# Searching over the biaxial strain in the (001) plane for a chosen in-plane stress of ScGaP2O8 (P-4)

Here the goal is an in-plane stress of −0.26 GPa for ScGaP2O8 (P-4), within 0.05 GPa, and the setting to vary is biaxial strain in the (001) plane. All runs use r2SCAN in the unnamed code. Settings other than -2, -1, +1 and +2 % could not be run, so only those values are covered.

A first run at +2 % yields 0.49 GPa. So far the result is too high, and more stretching needs more tensile stress. That points to +1 %, and running it gave 0.24 GPa. Based on a straight line through the previous two runs, about −1.0 % should do it. Running at −1 %, the nearest option, gives −0.24 GPa. Close enough: the result is within tolerance, and three runs were needed in total.